The question is at which strain along [11-20] under uniaxial stress the volume per atom of Mg3TeSeS (P3m1) comes to 27.833 Å³, within 0.004 Å³. It is settled by CHGNet 0.3.0 calculations run in the chgnet package. We can run at -1, -0.5, 0, +0.5 and +1 %, nothing in between.

First run at 0 % gives 27.811 Å³.

Current result too low, and stretching a crystal usually gives it more volume, so the search moves to +1 %. Result: 27.849 Å³.

The last two runs give a linear estimate of about +0.58 %. Nearest available: +0.5 %, with 27.831 Å³.

The search ends with this run, as the result lies within the tolerance.